### Films that contain oxygen: which one has the wanted ionisation energy

We look for an ionisation energy of 5.14 eV, within 0.10 eV, among 9 films that contain oxygen. One crystal is calculated at a time. The method is r2SCAN+D3(BJ)-ATM, and the program is the unnamed code. The crystal structures were relaxed with r2SCAN before these calculations. For reference, the table gives the band gap of all candidates. The numbers are from earlier calculations.

```
candidate         crystal structure    film  band gap (eV)
ScIn2Cu3O6(010)                C2/m  14.8 Å          0.842
AlInCu2O4(10-10)              P-3m1   8.0 Å          0.653
TiO2(11-20)                  P6_222   6.7 Å          3.162
LiNbO3(001)                    C2/c  19.6 Å          3.197
ZrHf3O8(100)                   Cmmm  10.3 Å          3.057
LaYO3(10-10)                    R32   5.2 Å          2.705
KNa2AsO4(100)                 I-42m   5.7 Å          4.003
MgZn4O5(110)                 I4/mmm   8.5 Å          1.700
LiNbO2(11-20)              P6_3/mmc   7.2 Å          0.546
```

Candidates are chosen with one trend in mind. In earlier results for films that contain oxygen, those with a larger band gap mostly show a higher ionisation energy. Candidate one is LiNbO3(001). Its calculated ionisation energy is 6.47 eV. This lies above the target. Next is MgZn4O5(110), whose band gap is smaller, at 1.700 eV. Its result is 5.08 eV. The search is complete after two runs. This crystal meets the target.